### Matching a wanted effective electron mass within sheets that contain sulfur

This search runs through 10 sheets that contain sulfur one by one. It stops at an effective electron mass of 0.41 mₑ, within 0.01 mₑ. All calculations use PBE+D3(BJ) in CP2K.

Earlier calculations supply the minimum direct gap for each candidate. The table below gives them.

```
candidate           form  minimum direct gap (eV)
CaBiS2F     single layer                     0.72
LuBiS2O     single layer                     0.95
SnSeS           2 layers                     1.14
SnS2        single layer                     1.80
SI2O6           2 layers                     2.07
In4TeSe2S   single layer                     1.43
Sb6Te6Se2S      2 layers                     0.42
GeSnS4          2 layers                     1.12
GeSn3S8     single layer                     1.23
MgAl2S4         2 layers                     2.18
```

Among sheets that contain sulfur, a larger minimum direct gap mostly goes with a larger effective electron mass. Earlier results show this. The choice of candidate follows it. The first candidate is Sb6Te6Se2S. Its effective electron mass comes out at 0.11 mₑ. The value lies below the target. A candidate with a larger minimum direct gap is needed. SnS2, at 1.80 eV, gives 0.37 mₑ. By a linear estimate, the target lies near a minimum direct gap of 2.01 eV. The next candidate is SI2O6 (2.07 eV), the closest left. It gives 0.42 mₑ. This is the crystal sought. The search ends after three runs.